Which of the crystals of space group F-43m has the band gap we need

Which of these 12 crystals of space group F-43m has a band gap of 2.06 eV, to within 0.10 eV? We work through them one at a time with PBE in GPAW 26.7.0. Keep in mind that the geometries were taken from a PBEsol relaxation done beforehand. We have the mean atomic mass for all candidates in hand. Here it is.

| candidate | mean atomic mass (u) |
|---|---|
| ZnGa4CdO8 | 42 |
| MgZnIn4O8 | 48 |
| ZnIn4CdO8 | 55 |
| BaSrZrPbO6 | 62 |
| TiCo4W | 78 |
| KLaZrBiO6 | 57 |
| ZnAl4CdO8 | 30 |
| NbTeS | 84 |
| TaTeS | 114 |
| InMo4Se8 | 87 |
| MgZnGa4O8 | 35 |
| MgZnO2 | 30 |

To pick candidates we lean on earlier results for crystals of space group F-43m: those with a higher mean atomic mass mostly have a smaller band gap.

The first candidate is NbTeS. Its band gap comes out as 0.00 eV. Below target, so we go to ZnGa4CdO8, whose mean atomic mass is lower at 42 u. Result: 2.06 eV. That meets the target of 2.06 eV within the tolerance, and the search stops here.